**Tuning the Fermi velocity of CdSiAs2 (R3m) by biaxial strain in the (0001) plane**

This search determines the biaxial strain in the (0001) plane that brings the Fermi velocity of CdSiAs2 (R3m) to 3.63 ×10⁵ m/s, within 0.02 ×10⁵ m/s. Calculations use SCAN and are performed in VASP. The geometries are those obtained from an earlier relaxation with PBEsol. Runs are available only at the following settings: -2.4, -1.2, 0, +1.2 and +2.4 %.

First run: setting −1.2 %, result 3.84 ×10⁵ m/s.

Result too high. To establish the direction, the next run is at +1.2 %: 3.63 ×10⁵ m/s.

The result agrees with the target of 3.63 ×10⁵ m/s within the tolerance. The search is complete after two runs.